The aim is to find, among 11 films that contain nitrogen, one with an ionisation energy of 5.346 eV to within 0.100 eV. Candidates are calculated one after another using PBE in VASP 6.6.1.

Earlier calculations give the mean nearest-neighbour distance of each candidate, as listed below.

```
candidate          crystal structure                    film  mean nearest-neighbour distance (Å)
ZnSiN2(11-20)                    R3m                   7.7 Å                               1.7711
YN(001)                    rock salt                   9.8 Å                               2.3511
MgSiN2(010)                   Pna2_1                   6.5 Å                               1.7803
B2PN(11-20)                     P3m1                   7.2 Å                               1.6297
MgIn2N2(11-20)                  R-3m                   8.3 Å                               2.1662
Sc5InN6(010)                    Cmmm                   6.8 Å                               2.2163
Al3PN2(100)                     Imm2                   8.4 Å                               1.9440
Sn3N4(0001)                   P6_3/m                   6.9 Å                               2.0162
CsLaNF(11-20)                    R3m                   7.7 Å                               2.4621
YSc3Al2In3N9(010)                  –  7 Å, Al at the surface                               2.1774
AlN(11-20)                  wurtzite                   9.4 Å                               1.8516
```

Among films that contain nitrogen, a larger mean nearest-neighbour distance has mostly gone with a lower ionisation energy in earlier results. The choice of candidate follows this.

1. For the first candidate, YN(001), the ionisation energy comes out as 3.178 eV.
2. Because the last result is too low, AlN(11-20) is chosen next for its smaller mean nearest-neighbour distance, 1.8516 Å. It yields 5.826 eV.
3. The last two results, on a straight line, point to a mean nearest-neighbour distance near 1.9421 Å. Among the candidates not yet calculated, Al3PN2(100) (1.9440 Å) lies nearest and gives 5.379 eV.

The result matches the target of 5.346 eV within the tolerance, so this is the crystal that was looked for.